Finding the biaxial strain in its plane that gives GeBiSbTe4 (single layer) the mean nearest-neighbour distance we want

This example shows how to search for the biaxial strain in its plane that brings the mean nearest-neighbour distance of GeBiSbTe4 (single layer) to 3.0107 Å, within 0.0008 Å. Each run is a SevenNet-l3i5 calculation in SevenNet. Each calculation has to use one of the settings listed here: -0.5, 0, +0.5 and +1 %.

At -0.5 %, the first run comes out at 3.0083 Å. With the value currently too low, we can use the fact that stretching a crystal usually moves its atoms apart. This points us to +0.5 %, which gives 3.0166 Å. Using a linear estimate based on the last two runs, the target should lie at about -0.21 %. We try 0 %, the nearest available setting, which gives 3.0124 Å. Neither -0.5 % nor 0 % gives a result within the tolerance, even though the target of 3.0107 Å lies between them and they are adjacent settings. The closest result is 3.0124 Å, from 0 %. If we join the two results with a straight line, the target is reached at about -0.21 %.

The runs discussed above are collected in the table below, in the order in which they were carried out.

| strain (%) | mean nearest-neighbour distance (Å) |
|---|---|
| -0.5 | 3.0083 |
| 0.5 | 3.0166 |
| 0 | 3.0124 |